Screening crystals that contain tungsten by Young's modulus

We calculate the Young's modulus of 10 crystals that contain tungsten one by one with PBEsol in Quantum ESPRESSO until one reaches 362.75 GPa within 10.00 GPa. The following table collects the volume per atom of the candidates from earlier calculations.

```
candidate    structure  volume per atom (Å³)
NiW3        Cu3Au type                  14.4
WMo          CsCl type                  15.5
Ba2MgWSe6        Fm-3m                  25.9
WSe3            P6/mmm                  31.7
WMo               Cmmm                  15.5
WAs             I4_1md                  16.0
ZrW2       cubic Laves                  18.1
TaW2N3             R32                  10.2
NbV2W          Heusler                  14.6
CrW          CsCl type                  13.4
```

Earlier results for crystals that contain tungsten show that those with a larger volume per atom mostly have a lower Young's modulus, and this guides the choice.

For NiW3, the first candidate, we get 247.97 GPa.

The last value lies below the target, so the next candidate needs a smaller volume per atom. We choose TaW2N3 (10.2 Å³), which gives 536.19 GPa.

A linear estimate from the last two results suggests a volume per atom of roughly 12.7 Å³. The closest remaining candidate is CrW, with 13.4 Å³, whose calculation yielded 359.84 GPa.

The result identifies this crystal as the one sought, which completes the search.